Let's find, for LiVF3 (R-3), the biaxial strain in the (0001) plane at which the mean nearest-neighbour distance is 1.937 Å, allowing 0.001 Å either way. The calculations are done with PBEsol in VASP. Here the choice is fixed in advance: a run is possible at -1, -0.5, 0, +0.5 and +1 % and at no other setting.

At +0.5 %, the first calculation comes out at 1.935 Å.

Here is the reasoning. The value is too low, and stretching a crystal usually moves its atoms apart. Following that, we pick +1 % and get 1.937 Å. Here the result is inside the tolerance, and the search is done after two runs.